Adjustment of biaxial strain in the (0001) plane for a prescribed density of GeSn (P3m1)

At which biaxial strain in the (0001) plane does the density of GeSn (P3m1) reach 5.62 g/cm³, within 0.01 g/cm³? This is determined by calculations with GFN1-xTB in tblite 0.8.0. No settings other than -2, -1, 0, +1 and +2 % were considered in the calculations.

First, a run at +2 % is performed, giving 5.43 g/cm³.
The next run used 0 %, which gave 5.57 g/cm³. This setting was chosen on the side indicated by physics, since stretching a crystal usually lowers its density and the preceding value was too low.
The last two runs, joined by a straight line, place the target at about -0.7 %. At -1 %, the nearest setting available, 5.63 g/cm³ is obtained.
This value lies within the tolerance, so the search was concluded after three runs.